Finding the pressure at which ZnGa4CdO8 (F-43m) attains a chosen mean nearest-neighbour distance

The aim here is to find at which pressure the mean nearest-neighbour distance of ZnGa4CdO8 (F-43m) comes to 1.9944 Å, within 0.0030 Å. I answer this with SevenNet-l3i5 calculations in SevenNet 0.13.0. Calculations can be carried out only at the following settings: 0, 5, 10 and 20 GPa.

I began at 0 GPa and obtained 2.0308 Å. Given that pressure usually brings the atoms closer together, and that the value so far was too high, the appropriate next setting was 5 GPa. At this setting I found 2.0109 Å. From a linear estimate through the last two points, the target should lie at roughly 9.1 GPa. I chose 10 GPa as the nearest available setting, which gave 1.9935 Å. The result agrees with the target within the tolerance, and the search was complete after three runs.